At which share of Al replaced by Sc does the mean nearest-neighbour distance of AlN (zinc blende) come to 1.8961 Å, within 0.0100 Å? This was determined from PBEsol calculations performed in Quantum ESPRESSO 7.5. Runs are available at 0, 25, 50, 75 and 100 % and at no other settings.

At 100 %, the initial run gave a value of 2.0957 Å. An extreme setting was used for the first run, and its value exceeded the target. The remaining candidates therefore all lay to one side of it. Moving to 50 % gave 1.9660 Å. From a linear estimate through the last two runs, the target should be reached at roughly 23 %. At 25 %, the closest accessible setting, the value was 1.9328 Å. The value moved towards the target without reaching it. A further calculation at 0 % returned 1.8950 Å. The result is within the tolerance, and no further runs were needed. In total the search took four runs.